To find out which pressure brought the volume per atom of SrHfCu2Sb4 (P4mm) to 22.818 Å³ (within 0.100 Å³), I did a series of calculations in GPAW 26.7.0 with PBE. I was limited to runs at 0, 2, 4 and 6 GPa, so no intermediate settings were tried.

My first run was at 0 GPa. It gave 23.552 Å³. The result so far was too high, and pressure lowers the volume per atom. That pointed to 4 GPa as the next setting, which gave 22.178 Å³. A linear estimate from the previous two points gave about 2.1 GPa. I ran the nearest available setting, 2 GPa, which gave 22.806 Å³. That was within the tolerance of the target, so the search stopped there.